### Locating a target mean nearest-neighbour distance for LiNiO2 (R-3m) by scanning the biaxial strain in the (0001) plane

At which biaxial strain in the (0001) plane does LiNiO2 (R-3m) attain a mean nearest-neighbour distance of 2.046 Å, within 0.002 Å? PBE calculations in CP2K address this. Runs are available at 0, +1.2, +2.4 and +3.6 % and at no intermediate values.

The first run, at 0 %, gives 2.014 Å. Physical reasoning sets the next step: stretching a crystal usually moves its atoms apart. As the value is too low, the search continues at +2.4 % and obtains 2.035 Å. From a straight line through the two latest results, the target lies near +3.7 %. We use +3.6 %, the closest setting, and obtain 2.046 Å. This value is within the tolerance, and the search stops here after three runs.